This brief searches 10 crystals that contain nitrogen for one whose effective hole mass is 3.397 mₑ, to within 0.050 mₑ. Each candidate is calculated in turn with GLLB-SC, using GPAW 26.7.0. Structural relaxation was done beforehand, with PBE.

The band gap of each candidate is known from earlier calculations and is listed below.

| candidate | structure | band gap (eV) |
|---|---|---|
| Sc2GaN3 | C2/m | 2.4 |
| AlIn3N4 | Pm | 1.0 |
| GaInN2 | P3m1 | 0.9 |
| B6PN5 | Cm | 2.3 |
| Hf2N2O | Cc | 4.4 |
| Si3Ge3N8 | Imm2 | 3.8 |
| ScAlGaN3 | P3m1 | 3.0 |
| Ga3InN4 | Amm2 | 1.5 |
| TiSi2GeN4O2 | P1 | 4.5 |
| YScIn2N4 | Fmmm | 2.3 |

Earlier results for crystals that contain nitrogen show that those with a larger band gap mostly have a larger effective hole mass. This guides the choice of candidates. The first candidate is YScIn2N4, and its effective hole mass comes out as 0.601 mₑ. The result lies below the target. The next candidate therefore has a larger band gap: Hf2N2O, at 4.4 eV, which gives 1.406 mₑ. The value falls short of the target, so the next choice is TiSi2GeN4O2, whose band gap is larger at 4.5 eV. Its result is 3.421 mₑ. This crystal is the one that was looked for, and the search ends here.